**Finding the biaxial strain in the (0001) plane at which AlGaIn2Sb4 (P3m1) reaches a target volume per atom**

At which biaxial strain in the (0001) plane does the volume per atom of AlGaIn2Sb4 (P3m1) reach 32.8 Å³, within 0.1 Å³? We answer this with PBEsol calculations in the unnamed code. Only a fixed set of settings can be used. These are -2.4, -1.2, 0, +1.2 and +2.4 %.

We start at 0 %. The result is 31.7 Å³.

So far the result is too low. Because stretching a crystal usually gives it more volume, the next setting is +1.2 %. It gives 32.3 Å³.

By a straight line through the last two runs, the target lies near +2.2 %. The nearest setting is +2.4 %. It yields 32.8 Å³.

That is within the tolerance, so the search stops here.

The next table gives every run from this text, from first to last.

```
strain (%)	volume per atom (Å³)
0	31.7
1.2	32.3
2.4	32.8
```